Using the unnamed code with r2SCAN, I searched for the share of Ni replaced by Al at which the lattice parameter a of NiCuO2 (R-3m) comes to 5.045 Å, within 0.005 Å. Calculations were possible at 0, 33.3, 66.7 and 100 %, and at no other settings.

First run at 100 %: 4.928 Å. The value from the first run is too low, and that run used the end setting of the range. So the only settings worth trying are on the opposite side. With 33.3 % the result is 5.036 Å.

That moved toward the target but fell short. The next run, at 0 %, gives 5.048 Å. This one is inside the tolerance, and the search ends with three runs. Interpolated, the setting for exactly 5.045 Å is about 8.3 %.